**Searching among crystals that contain sulfur for a target shear modulus**

This search goes through 13 crystals that contain sulfur looking for a shear modulus of 33.45 GPa (tolerance 0.60 GPa). Each candidate is calculated on its own, using PET-OMat-S+D3(BJ) in UPET. The table below gives the volume per atom of each candidate, taken from earlier calculations.

| candidate | volume per atom (Å³) |
|---|---|
| Mg5TeSeS3 (Imm2) | 24.8 |
| Ga5CuS8 (P-42m) | 20.2 |
| Cd6Te2SeS3 (P31m) | 28.8 |
| Al2In2Se3S (P3m1) | 25.7 |
| ZnAgPS4 (I-4) | 21.5 |
| HfTiS4 (P3m1) | 20.2 |
| Bi2Se2S (R-3m) | 27.3 |
| ZnCd3SeS3 (Pmm2) | 24.5 |
| Mg3Zn3Hg2Se4S4 (P1) | 23.6 |
| ZrHf2Se2S4 (Cm) | 22.6 |
| MnHg2S3 (I-4m2) | 24.2 |
| ZrHfSn4Se4S8 (Cm) | 23.2 |
| GeSn3Se6S2 (P-3m1) | 24.0 |

Earlier results for crystals that contain sulfur show that those with a larger volume per atom mostly have a lower shear modulus, which helps pick the next candidate. We started with Bi2Se2S. Its shear modulus comes out at 18.52 GPa. That falls short. Trying a smaller volume per atom with ZnAgPS4 (21.5 Å³) gives 14.01 GPa. Not what the rule of thumb predicted: ZnAgPS4 is further off. Volume per atom isn't everything here. On to the next. Since the value is too low, a crystal with a smaller volume per atom is chosen next. This is Ga5CuS8, with 20.2 Å³, and it gives 33.28 GPa. So this crystal is the one the search was after. Done after three runs.